## Searching crystals of three elements for a target basal-plane Drude plasma energy

Among 12 crystals of three elements, the workflow searches for one with a basal-plane Drude plasma energy of 8.8 eV within 0.2 eV. The basal-plane Drude plasma energy is obtained from r2SCAN calculations in the unnamed plane-wave code, one candidate at a time.

The table below lists the Fermi velocity of each candidate, taken from earlier calculations.

| candidate | structure | mean Fermi velocity (×10⁵ m/s) |
|---|---|---|
| Sc2AlGa | P4/mmm | 4.30 |
| InCuAu2 | I4/mmm | 13.95 |
| TaAl2Rh | P4/mmm | 5.32 |
| TiAl2Cu | P-6m2 | 4.19 |
| BaAlGa | P-6m2 | 3.34 |
| AlIr2W | P4/mmm | 8.84 |
| PtTeSe | P3m1 | 4.51 |
| VMoC | P3m1 | 4.85 |
| NiCu2Ag | I4/mmm | 6.12 |
| CuRuW2 | I4/mmm | 3.58 |
| Cu2AuSn | P3m1 | 9.40 |
| TaWMo | P3m1 | 7.48 |

Previous results for crystals of three elements point to a common trend, in which candidates with a higher Fermi velocity mostly have a higher basal-plane Drude plasma energy. This trend is used to pick the next candidate.

The first candidate is TaAl2Rh, with a calculated basal-plane Drude plasma energy of 5.9 eV. Since the value is too low, a candidate with a higher Fermi velocity is chosen next. This is Cu2AuSn, whose Fermi velocity is 9.40 ×10⁵ m/s, and its result is 8.5 eV. To bring the value up, the next candidate should have a higher Fermi velocity. The choice is InCuAu2, at 13.95 ×10⁵ m/s, which gives 8.8 eV. This crystal is the one that was looked for, so the search ends here.